Which of these 15 crystals of space group P-3m1 has an elastic constant C33 of 241 GPa, give or take 9 GPa? We go through them one by one, computing the elastic constant C33 with MACE-MPA-0 in MACE. From earlier calculations we already know the mean nearest-neighbour distance of each candidate, which is listed here:

```
candidate    mean nearest-neighbour distance (Å)
CoCu2Pd3Sn6                                2.657
ScIn3O6                                    2.145
LiAgB2C2                                   1.907
YInCu2O4                                   1.953
ReW2O9                                     1.907
MgCdS2                                     2.672
Ti3C2N                                     2.139
ZrTa2Ge3                                   2.638
Pb6SeS5                                    3.021
Sr2CaSe3                                   3.079
Lu3Sb2S                                    2.899
TaMnP2                                     2.373
Ba3CaRu2S9                                 2.601
ScGa2InO6                                  2.003
LaGa2BiO6                                  2.034
```

What guides the choice is a trend in earlier results for crystals of space group P-3m1: where the mean nearest-neighbour distance is larger, the elastic constant C33 is mostly lower.

The first candidate is Sr2CaSe3, with an elastic constant C33 of 77 GPa.

Since that is too low, Ba3CaRu2S9, with a smaller mean nearest-neighbour distance of 2.601 Å, is next. Result: 78 GPa.

The value is too low. The next choice is therefore ScGa2InO6, which has a smaller mean nearest-neighbour distance of 2.003 Å, and its result is 239 GPa.

So the search stops here, since this crystal is the one we were after, found after three runs.